This section asks one question. What strain along [001] under uniaxial stress gives Li4SiGeO6 (Cm) a uniaxial stress of 2.52 GPa, within 0.30 GPa? Runs with rigid-ion Morse in LAMMPS 22 Jul 2025 settle it. The calculations can be done at -2.4, -1.2, +1.2 and +2.4 % only.

We start at +1.2 %. The result is 1.35 GPa.

The current result is too low. Because more stretching needs more tensile stress, the search turned to +2.4 %, which gave 2.72 GPa.

This matches the target within the tolerance, so the search ends after two runs.

Interpolation between the runs puts an exact value of 2.52 GPa near +2.22 %.